Which of 9 crystals that contain phosphorus has a band gap of 1.59 eV, within 0.07 eV? We compute the band gap one candidate at a time with PW91 in GPAW 26.7.0. All crystal structures had been relaxed with PBE before these calculations.

The mean atomic mass is already known for all candidates:

```
candidate   structure  mean atomic mass (u)
Fe4SbP           P4mm                 62.69
Mn2CoAuP2      Pmn2_1                 71.29
In2AsP            R3m                 83.88
Al6AsP5          P3m1                 32.64
ScPO4        I4_1/amd                 23.32
Al2SbP            R3m                 51.67
Al4Sb2AsP        Pmm2                 57.17
Al6As5P          P3m1                 47.29
Al2In2AsP3        R3m                 56.43
```

Earlier results for crystals that contain phosphorus show that those with a higher mean atomic mass mostly have a smaller band gap, which guides the choice.

Starting with Al4Sb2AsP, the band gap comes out as 0.65 eV. Since the value is too low, we pick Al6As5P with its lower mean atomic mass (47.29 u) and obtain 1.64 eV. That matches 1.59 eV within tolerance, and this crystal is the one looked for, found after two runs.